Among 14 films with (11-20) faces, we look for one whose electron affinity equals 3.763 eV, within 0.060 eV, calculating one candidate after another with r2SCAN+D4 in VASP. A relaxation with PBE precedes these calculations and supplies the crystal structures.

Earlier calculations provide the following values of the band gap for the candidates.

\begin{tabular}{lrrr}
\hline
candidate & crystal structure & film & band gap (eV) \\
\hline
Li2Ga2TeSe3(11-20) & – & 8 Å, Te at the surface & 1.59 \\
Ga3Sb2As(11-20) & P3m1 & 4.3 Å & 1.32 \\
GaInAsP(11-20) & P3m1 & 6.2 Å & 1.31 \\
HgCdSe2(11-20) & P3m1 & 4.4 Å & 2.01 \\
LiGaSe2(11-20) & – & 8 Å, Se at the surface & 1.72 \\
Al4SbAs2P(11-20) & – & 8 Å, Sb at the surface & 1.22 \\
Cd2SeS(11-20) & P3m1 & 8.6 Å & 2.08 \\
MgCd2Te3(11-20) & P3m1 & 4.7 Å & 2.62 \\
GaInSb2(11-20) & P3m1 & 4.5 Å & 1.55 \\
Ga2InSb2As(11-20) & P3m1 & 8.8 Å & 0.99 \\
Mg3ZnO4(11-20) & P3m1 & 4.9 Å & 2.78 \\
Al8BiSbAs4P2(11-20) & – & 8 Å, Bi at the surface & 1.17 \\
LiCl(11-20) & wurtzite & 7.9 Å & 6.66 \\
Si3C(11-20) & P3m1 & 3.4 Å & 0.27 \\
\hline
\end{tabular}

The choice follows a trend in earlier results for films with (11-20) faces: where the band gap is larger, the electron affinity is mostly smaller.

For the first candidate, Ga2InSb2As(11-20), the calculation yields an electron affinity of 3.929 eV. To bring the result down toward the target, we choose a larger band gap: Ga3Sb2As(11-20) with 1.32 eV, giving 3.873 eV. The result lies above the target. We move to a larger band gap and take GaInSb2(11-20) (1.55 eV), which yields 3.725 eV. This crystal matches the target of 3.763 eV, so no further candidate is needed.